## Screening crystals that contain carbon for a set density

Among 9 crystals that contain carbon, we search for one with a density of 8.59 g/cm³, within 0.20 g/cm³, calculating each candidate in turn with PET-OMat-S in UPET 0.3.1. For each candidate, the table lists the mean atomic mass, which is known beforehand.

```
candidate         mean atomic mass (u)
SiGePbC (P3m1)                    80.0
CdNi3C (Pm-3m)                    60.1
Ta3V2CrC6 (C2/m)                  64.1
Si5Pb3C4 (P3m1)                   67.5
MoSiC2 (R3m)                      37.0
HfAlC2 (P-6m2)                    57.4
Nb5C6 (P6_3/mcm)                  48.8
MoSi2C3 (Imm2)                    31.4
Si2SnC5 (P3m1)                    29.4
```

Earlier results for crystals that contain carbon show that those with a higher mean atomic mass mostly have a higher density as well. This trend guides the choice of candidates.

The first candidate is Si2SnC5, and its density comes out at 4.43 g/cm³. To raise the value, we try Ta3V2CrC6, with a mean atomic mass of 64.1 u, which is higher. It returns 10.47 g/cm³. A linear estimate places the target at a mean atomic mass of about 53.3 u. The candidate nearest to that is HfAlC2, at 57.4 u, and it gives 7.12 g/cm³. A straight line through the last two results puts the target at a mean atomic mass of about 60.3 u. Of the remaining candidates, CdNi3C comes nearest with 60.1 u, and it gives 8.71 g/cm³. With that, the search finds its crystal and ends.